**Adjusting biaxial strain in the (0001) plane to reach a given strain normal to the plane in Ga3InTe4 (P3m1)**

For Ga3InTe4 (P3m1), the biaxial strain in the (0001) plane giving a strain normal to the plane of 1.13 %, within 0.10 %, is located through PBE+D3(BJ) calculations in GPAW 26.7.0. The available settings are limited to -1.6, -0.8, +0.8 and +1.6 %. No other values can be run.

The search begins at -0.8 %, with a result of 0.56 %.

A crystal that is stretched in a plane usually gets thinner across it. As the value is too low, -1.6 % is the next setting to try. It gives 1.11 %. With this result inside the tolerance, the search ends. It took two runs.